Adjusting the density of InCd3 (Immm) by strain along [100] under uniaxial stress

This section follows a search for the strain along [100] under uniaxial stress at which the density of InCd3 (Immm) equals 8.093 g/cm³ within 0.004 g/cm³, using PBE+D3(BJ) in CP2K 2026.2. It is worth keeping in mind that the runs are limited to a fixed set of settings, namely -1.6, -0.8, 0, +0.8 and +1.6 %.

A first calculation at 0 % yields 8.041 g/cm³. Our current result is too low. We know from physics that stretching a crystal usually lowers its density. This points to −1.6 % as the next setting, and the calculation gives 8.092 g/cm³. The result therefore meets the target of 8.093 g/cm³ within the tolerance, and we end the search.